A crystal with a set mean nearest-neighbour distance, sought among crystals that contain oxygen

Among 9 crystals that contain oxygen, we seek one with a mean nearest-neighbour distance of 2.20 Å (within 0.01 Å). Candidates are calculated singly, with SevenNet-l3i5 in SevenNet, until one meets this.

For each candidate we already know the mean atomic mass, as listed below.

```
candidate                  mean atomic mass (u)
ZrTiSi2O8 (I-4m2)                            27
Sr4NbSbO8 (C2/m)                             50
NaLaSi2O6 (P4/mmm)                           31
LaCuSO (P4/nmm)                              63
NaNbO3 (cubic perovskite)                    33
VAlCu4O6 (F222)                              36
CaSnO3 (cubic perovskite)                    41
Ti6NO (P-31c)                                40
BaZrNbSnO6 (F-43m)                           54
```

Earlier results for crystals that contain oxygen show that those with a higher mean atomic mass mostly have a larger mean nearest-neighbour distance. This guides the choice of the next candidate. The search begins with ZrTiSi2O8, for which the calculation gives 1.71 Å. Since the value falls short of the target, the next candidate should have a higher mean atomic mass. This is Sr4NbSbO8, at 50 u, which yields 2.19 Å. This crystal meets the requirement, and the search is complete.